We search 15 boron-doped crystals that contain nitrogen for one with a change in volume per atom of −2.5 %, within 0.2 %. Each candidate is calculated in turn with PBE in VASP. For each candidate the distance to the site's neighbours is already known from earlier calculations:

```
candidate,crystal structure,defect,mean distance to neighbours (Å)
V3CN2,P-3m1,"B-doped, cell of 24 atoms",2.096
NbMoCN,P3m1,"B-doped, cell of 36 atoms",2.209
Zr3Si3N8,R3,"B-doped, cell of 28 atoms",1.728
ScZr3N4,Pm-3m,"B-doped, cell of 32 atoms",2.305
TiN,rock salt,"B-doped, cell of 32 atoms",2.138
HfTi2N3,P-3m1,"B-doped, cell of 24 atoms",2.213
HfTiN,Cmmm,"B-doped, cell of 24 atoms",2.256
Si3GeSn2N8,Imm2,"B-doped, cell of 28 atoms",1.872
Ge3N4,P6_3/m,"B-doped, cell of 28 atoms",1.623
Hf4C3N,Pm-3m,"B-doped, cell of 32 atoms",2.339
ZrHf2CN,R3m,"B-doped, cell of 35 atoms",2.340
Ge2SiN4,I-42d,"B-doped, cell of 28 atoms",1.601
Zr2Hf2CN3,R-3m,"B-doped, cell of 32 atoms",2.321
Al2GaN3,R3,"B-doped, cell of 48 atoms",1.668
CaCN2,R-3m,"B-doped, cell of 32 atoms",1.338
```

In earlier results for boron-doped crystals that contain nitrogen, a larger distance to the site's neighbours usually came with a larger change in volume per atom. The search makes use of this.

First we calculate B-doped V3CN2 and obtain 0.6 %.

Too high, so we pick a smaller distance to the site's neighbours. For B-doped Ge2SiN4, with 1.601 Å, we get −2.5 %.

This is the crystal we were after, which ends the search after two runs.